The biaxial strain in the (001) plane at which ZrHfSiGe (Pm) attains a chosen density

The aim here is to find the biaxial strain in the (001) plane at which ZrHfSiGe (Pm) has a density of 8.899 g/cm³ to within 0.020 g/cm³. We address this with PBEsol in Quantum ESPRESSO 7.5. Runs are available at -2, -1, 0, +1 and +2 % and at no other settings.

The first run, at 0 %, gives 8.806 g/cm³. The value so far is too low. Since stretching a crystal usually lowers its density, the next run moved to -2 %, which gave 8.989 g/cm³. A straight line through the last two runs reaches the target at about -1.0 %. The nearest available setting is -1 %, which gives 8.897 g/cm³. This meets the target of 8.899 g/cm³ within the tolerance, which concludes the search.

The runs are gathered below, in the same order in which they were performed.

| strain (%) | density (g/cm³) |
|---|---|
| 0 | 8.806 |
| -2 | 8.989 |
| -1 | 8.897 |